The target is a net spin moment per atom of 1.445 μB ± 0.040 μB. Among 13 crystals of three elements, candidates are calculated one by one using r2SCAN (unnamed code). Geometries were taken from a preceding PBEsol relaxation.

From earlier calculations, the candidates have the following densities of states near the Fermi level:

```
candidate,structure,DOS within 0.2 eV of the Fermi level (states/eV per atom)
CoIrMo,Imma,0.991
MnAl2Ni,P4/mmm,0.547
MnCoNi6,P4/mmm,0.876
Fe6AuPt,P4/mmm,0.954
CrNiSe2,P-3m1,0.296
NbCrN2,R-3m,0.479
CoNiB,Ima2,0.733
ThCo2Si2,I4/mmm,0.578
SrRuO3,Imma,0.245
FeCoPt2,P4/mmm,0.627
Co2Ni2Cu,R-3m,0.899
Co3Rh2Ir,Cm,0.938
CoCu2Ag,P-6m2,0.524
```

For crystals of three elements, a larger net spin moment per atom is mostly found together with a higher density of states near the Fermi level, according to earlier results. Candidates are chosen accordingly. The first calculation, for SrRuO3, yields 0.400 μB. The last value lies below the target. Moving to a higher density of states near the Fermi level, FeCoPt2 (0.627 states/eV per atom) is calculated, and 1.464 μB is obtained. As this result lies within tolerance of the target value, this crystal is the one sought.